Calculations with PBE in Quantum ESPRESSO are used to determine the pressure at which the maximum atomic spin moment of SrZrFe4 (F-43m) equals 1.79 μB, within 0.03 μB. Only a limited set of settings is available for the calculations, namely 0, 4, 8, 12 and 16 GPa.

A first run is made at 0 GPa, and a value of 2.32 μB is obtained. The first run was made at the extreme setting, and the value obtained is too high. Only settings on one side remain, so 4 GPa is taken next. It gives 2.22 μB. Since the last step did not go far enough, 8 GPa is tried next, in the same direction. The result is 2.05 μB. A further step in the same direction is needed. At 16 GPa, the calculation gives 1.78 μB. The target of 1.79 μB is thus met within the tolerance, and the search is complete after four runs. From interpolation between the runs, the setting for exactly 1.79 μB is estimated to be about 15.70 GPa.